The goal is a band gap of 1.767 eV, to within 0.100 eV, among 13 crystals of space group P1. Candidates are calculated one after another with PBEsol in the unnamed code.

Table: formation energy of each candidate, from earlier calculations.

| candidate | formation energy (eV/atom) |
|---|---|
| Al2GaInSbP3 | -0.3114 |
| Si3GeAs4SeO | -0.3135 |
| Li8Se3SO16 | -1.6200 |
| Ge4Sn2TeSe5 | -0.2705 |
| Y2TaNbO8 | -3.2237 |
| Ni4BiAs3P4 | -0.2844 |
| TaNbV2O10 | -2.5324 |
| YSc2In2N5 | -1.0831 |
| Mg4SiGeSn2N8 | -0.6731 |
| ScAlGa4In2S12 | -0.7975 |
| Cs4ZrHfI7Br5 | -1.6183 |
| Zn3Be2CdTe6 | -0.3632 |
| ZrW3O8 | -2.1086 |

In earlier results for crystals of space group P1, formation energies and band gaps mostly move in opposite directions: a higher formation energy, a smaller band gap. The selection follows this trend.

Starting with Y2TaNbO8, the band gap comes out at 2.751 eV. The value exceeds the target, so the next candidate has a higher formation energy. TaNbV2O10, at -2.5324 eV/atom, gives 1.671 eV. This is the crystal that was looked for. Total: two runs.